What biaxial strain in the (001) plane brings the volume per atom of Ba2NbInO6 (P4/mmm) to a target value

Using PBEsol in the unnamed code, I searched for the biaxial strain in the (001) plane at which Ba2NbInO6 (P4/mmm) has a volume per atom of 14.824 Å³, within 0.030 Å³. Keep in mind that calculations could only be done for 0, +1, +2 and +3 %.

The first run, at 0 %, gives 14.239 Å³. Given that stretching a crystal usually gives it more volume and that the result is too low, +2 % is next. That run returned 14.623 Å³.

From a linear estimate through the last two runs, the target should be near +3.0 %. The closest available setting, +3 %, gives 14.823 Å³. Close enough: the result is within tolerance, and three runs were needed in total.

The full list of runs, kept in the order they were carried out, is below.

| strain (%) | volume per atom (Å³) |
|---|---|
| 0 | 14.239 |
| 2 | 14.623 |
| 3 | 14.823 |